Substitution energy of germanium-doped crystals: search for a target value

The aim was to find which of 8 germanium-doped crystals had a substitution energy of 3.005 eV, within 0.100 eV. The substitution energy was calculated for one candidate at a time with r2SCAN in VASP. The candidates, with their change in volume per atom from earlier calculations, were as follows.

| candidate | crystal structure | defect | change in volume (%) |
|---|---|---|---|
| AlN | wurtzite | Ge-doped, cell of 48 atoms | 3.798 |
| Si3Sn | P-3m1 | Ge-doped, cell of 32 atoms | 0.383 |
| Ru4AsP | P4mm | Ge-doped, cell of 24 atoms | -0.109 |
| Sc4C3 | I-43d | Ge-doped, cell of 28 atoms | 5.327 |
| Be2AlGaIr4 | R-3m | Ge-doped, cell of 32 atoms | 0.205 |
| SrAl2GaAs | P3m1 | Ge-doped, cell of 30 atoms | -0.349 |
| SrSiO3 | cubic perovskite | Ge-doped, cell of 40 atoms | 1.524 |
| CoNiSi4 | R-3m | Ge-doped, cell of 24 atoms | 0.968 |

The choice was guided by earlier results for germanium-doped crystals, in which a larger change in volume per atom mostly went with a higher substitution energy.

Ge-doped SrAl2GaAs came first and gave a substitution energy of -0.451 eV.

This was too low, so a crystal with a larger change in volume per atom came next: Ge-doped SrSiO3, whose change in volume per atom was 1.524 %. It gave 2.777 eV.

Since the value fell short of the target, Ge-doped AlN, with its larger change in volume per atom of 3.798 %, was taken next, giving 9.082 eV.

Search stopped after three runs. The results and the guiding rule placed the change in volume per atom of the wanted crystal between 1.524 % and 3.798 %. No candidate left untried had a change in volume per atom in that interval. Closest result: Ge-doped SrSiO3, with 2.777 eV.